For HfPbSO2 (P4/mmm), which pressure brings the volume per atom to 16.9 Å³, within 0.1 Å³? Each trial is a PBE calculation in VASP. The available settings are 0, 2.5, 5, 7.5 and 10 GPa. There are no runs at any other setting.

First run, at 0 GPa: 17.6 Å³.

Current value: too high. The physics says that pressure lowers the volume per atom, so the next setting is 5 GPa, and it yields 16.9 Å³. That is close enough to 16.9 Å³, within the tolerance, so the search ends after two runs.